# Finding the strain along [001] under uniaxial stress that gives MnCoNi6 (P4/mmm) a target density

At which strain along [001] under uniaxial stress does MnCoNi6 (P4/mmm) attain a density of 8.637 g/cm³, within 0.008 g/cm³? PBE calculations in VASP address this. Runs are available at -3, -1.5, 0, +1.5 and +3 % and at no intermediate values.

A first calculation at -1.5 % returns 8.694 g/cm³. The value so far is too high. Since stretching a crystal usually lowers its density, the next run uses 0 % and gives 8.660 g/cm³.

A straight line through the last two runs reaches the target near +1.0 %. The nearest available setting, +1.5 %, gives 8.621 g/cm³. For the target of 8.637 g/cm³, the two neighbouring settings 0 % and +1.5 % give results on either side, both outside the tolerance. Closest among them is +1.5 %, with 8.621 g/cm³. Drawing a straight line between the two results gives about +0.9 %.

In order of execution, the calculations discussed above are as follows.

```
strain (%)  density (g/cm³)
-1.5                  8.694
0                     8.660
1.5                   8.621
```